Candidates from a set of 11 crystals that contain nickel are calculated in turn, with r2SCAN in the unnamed code, until one has a mean nearest-neighbour distance within 0.0100 Å of 2.3681 Å.

The table gives the known mean atomic mass for every candidate.

<table>
<tr><th>candidate</th><th>structure</th><th>mean atomic mass (u)</th></tr>
<tr><td>CoNiIrRuSi8</td><td>Pmm2</td><td>53</td></tr>
<tr><td>Ti4Ni5SiGe2</td><td>C2</td><td>55</td></tr>
<tr><td>NiCu2</td><td>I4/mmm</td><td>62</td></tr>
<tr><td>La2NiSiSe6</td><td>P4/mmm</td><td>84</td></tr>
<tr><td>CoNi2RuSi8</td><td>R-3m</td><td>42</td></tr>
<tr><td>Co2Ni3Si10</td><td>I4/mmm</td><td>38</td></tr>
<tr><td>Al2CoNi</td><td>P2_1</td><td>43</td></tr>
<tr><td>Lu3YNi4Sb4</td><td>P-43m</td><td>111</td></tr>
<tr><td>NiCuPd4Sn2</td><td>Pmmm</td><td>98</td></tr>
<tr><td>Ni3PtSi2Ge2</td><td>Pm</td><td>72</td></tr>
<tr><td>AlNi2W</td><td>Heusler</td><td>82</td></tr>
</table>

Previous results for crystals that contain nickel relate the two properties. Those with a higher mean atomic mass mostly have a larger mean nearest-neighbour distance, and this directs the choice.

1. NiCuPd4Sn2 is calculated first and gives a mean nearest-neighbour distance of 2.6954 Å.
2. The result exceeds the target. The next candidate should have a lower mean atomic mass, and Al2CoNi, at 43 u, is chosen. It yields 2.3748 Å.

The target was 2.3681 Å. This crystal meets it within the tolerance, so the search stops here.